Search over biaxial strain in the (110) plane for a chosen volume per atom of YSc4N5 (I4/m)

The task is to find the biaxial strain in the (110) plane at which the volume per atom of YSc4N5 (I4/m) reaches 12.415 Å³, within 0.040 Å³. Each run is an r2SCAN calculation in the unnamed plane-wave code. Runs are available only at the following settings: -2, -1, 0, +1 and +2 %.

At 0 %, the first run yields 12.069 Å³. +1 % is chosen next because the value is too low and stretching a crystal usually gives it more volume. The calculation returns 12.253 Å³. The linear estimate from the last two runs is about +1.9 %. The run at +2 %, the closest available setting, gives 12.440 Å³. The result matches the target 12.415 Å³ within the tolerance, so no further runs are needed.